**Locating the biaxial strain in its plane at which ZrTeSe (single layer) reaches a target mean nearest-neighbour distance**

This section determines the biaxial strain in its plane that gives ZrTeSe (single layer) a mean nearest-neighbour distance of 2.7873 Å, within 0.0020 Å, from PBE calculations in GPAW. The available settings are limited to -3, -1.5, 0, +1.5 and +3 %.

We start at 0 % and obtain 2.7666 Å. The current value is too low. Since stretching a crystal usually moves its atoms apart, the next run uses +3 % and gives 2.7885 Å. This value is within the tolerance, which ends the search.